### Searching crystals of space group P6_3mc for a given effective electron mass

The question addressed here is which of 12 crystals of space group P6_3mc reaches an effective electron mass of 0.644 mₑ, allowing a deviation of 0.020 mₑ. Candidates were calculated singly with PBEsol in GPAW 26.7.0.

Values of the band gap from earlier calculations are available for all candidates and are shown in the table.

| candidate | band gap (eV) |
|---|---|
| CsSnAs | 0.37 |
| Zn2GeO3 | 0.76 |
| Li6ZnS4 | 2.89 |
| MgZnTe2 | 1.29 |
| TiCO4 | 3.56 |
| ZnS | 2.12 |
| HfSiO4 | 4.90 |
| CuTeCN | 1.38 |
| MgZnSe2 | 1.57 |
| SnSiO4 | 2.98 |
| KZnSb | 0.32 |
| Mg3TeSe2 | 1.68 |

Earlier results for crystals of space group P6_3mc show that those with a larger band gap mostly have a larger effective electron mass. This tendency guides the choice of the next candidate.

The first candidate is Zn2GeO3, whose effective electron mass comes out as 0.271 mₑ. The value lies below the target. CuTeCN, whose band gap is larger at 1.38 eV, is therefore calculated next and gives 0.649 mₑ. This crystal meets the target within the tolerance and is the one sought.